At which strain along [010] under uniaxial stress does the density of CrB (Cmcm) reach 6.331 g/cm³, to within 0.007 g/cm³? Calculations with PBEsol in SIESTA are used to find out. A run may be requested at -2, -1, 0, +1 and +2 %, but not at any other setting.

Starting at 0 %, we obtain 6.383 g/cm³. So far the result is too high. Given that stretching a crystal usually lowers its density, the setting on the side indicated is +1 %, and it yields 6.349 g/cm³. The last step went the right way but not far enough, so the next run is at +2 %, further on. It gives 6.316 g/cm³. The search ends without a setting that fits. Between +1 % and +2 %, which sit next to each other among the available settings, the results bracket 6.331 g/cm³ but both miss the tolerance. The nearer one is +2 %, giving 6.316 g/cm³, and a straight-line estimate places the target at about +1.5 %.